Among 9 films that contain cadmium, I look for one with an ionisation energy of 6.70 eV, allowing 0.05 eV either way. Each candidate is calculated separately with HSE06@PBE in GPAW. All structures come from an earlier relaxation with PBE.

The following table lists the band gap for every candidate, as known from earlier calculations.

| candidate | crystal structure | film | band gap (eV) |
|---|---|---|---|
| ZnCdTeSe(11-20) | R3m | 6.6 Å | 2.26 |
| Cd2SeS(11-20) | P3m1 | 8.6 Å | 2.46 |
| Zn2CdS3(100) | I-4m2 | 3.9 Å | 3.39 |
| Mg2ZnCdO4(110) | P4mm | 11.1 Å | 2.29 |
| BaCdSbF(100) | P4/nmm | 4.6 Å | 1.20 |
| CdTe(110) | zinc blende | 4.7 Å | 2.61 |
| Cd3TeSe2(11-20) | P3m1 | 4.5 Å | 2.61 |
| Cd7Te2S5(110) | – | 15 Å, Te at the surface | 1.33 |
| CdS(110) | zinc blende | 12.6 Å | 2.29 |

Earlier results on films that contain cadmium link a larger band gap to a higher ionisation energy in most cases, and I rely on that when picking candidates. The first candidate is Cd3TeSe2(11-20). Its ionisation energy comes out as 6.16 eV. To bring the value up, I go to a crystal with a larger band gap: Zn2CdS3(100) (3.39 eV). It gives 6.72 eV. With this crystal I have found the one with 6.70 eV, after two runs in all.